Minimum direct gap screening of sheets that contain sulfur against a target value

Using GPAW with LDA, the minimum direct gap is calculated for candidates from 11 sheets that contain sulfur, one at a time, until one reaches 1.564 eV within 0.040 eV. Earlier calculations give the following values of mean nearest-neighbour distance for the candidates.

\begin{tabular}{lrr}
\hline
candidate & form & mean nearest-neighbour distance (Å) \\
\hline
WS2 & parallel, S over S & 2.384 \\
Bi3SbS6 & single layer & 2.692 \\
GeSb2Te2S2 & single layer & 2.746 \\
SnS2 & turned 180°, S over a deeper S & 2.552 \\
Pt3Se5S & single layer & 2.440 \\
SbSBr & single layer & 2.731 \\
Mo2TeS3 & single layer & 2.423 \\
ZrPtSe2S2 & single layer & 2.449 \\
ZrHfS4 & single layer & 2.513 \\
GaTlSeS & single layer & 2.492 \\
HfSnS4 & single layer & 2.519 \\
\hline
\end{tabular}

Earlier results for sheets that contain sulfur show that those with a larger mean nearest-neighbour distance mostly have a smaller minimum direct gap, and this guides the choice of candidates. Starting with WS2 gives a minimum direct gap of 1.976 eV. The result lies above the target. The next choice, ZrHfS4, has a larger mean nearest-neighbour distance of 2.513 Å and gives 0.951 eV. A straight line through the two most recent results gives an estimated mean nearest-neighbour distance of 2.436 Å for the target. Pt3Se5S, whose mean nearest-neighbour distance of 2.440 Å is the nearest available, gives 1.389 eV. Drawing a straight line through the two latest results gives a mean nearest-neighbour distance of about 2.411 Å. Mo2TeS3, with 2.423 Å, is the nearest of those remaining and gives 1.559 eV. That matches the target of 1.564 eV to within tolerance, so this crystal is the one sought, found after four runs.